Screening of crystals of space group P3m1 for band gap

The aim is to find, among 11 crystals of space group P3m1, one with a band gap of 1.336 eV to within 0.050 eV. Candidates are calculated one after another using r2SCAN in GPAW 26.7.0. The crystal structures were relaxed beforehand with r2SCAN+D3(BJ). Each candidate's mean atomic mass, known beforehand, is given in the following table.

```
candidate,mean atomic mass (u)
Al2TeSe,65.13
NbW2MoS8,67.75
ZrSnS4,56.36
Al8Te4Se3S,62.20
WMoTeSe3,107.38
GaBiTeSe2,112.85
Al2Ga6TeSe7,72.04
Ga2TeSe,86.50
W2SeS3,90.47
HfTiTeSe2S,90.66
GaSbTeSe2,95.41
```

Earlier results for crystals of space group P3m1 show that those with a higher mean atomic mass mostly have a smaller band gap, and this guides the choice.

The search starts with NbW2MoS8, whose band gap is found to be 0.000 eV. Because the last result is too low, ZrSnS4 is chosen next for its lower mean atomic mass, 56.36 u. It yields 1.347 eV. That crystal meets the target of 1.336 eV, and the search stops here.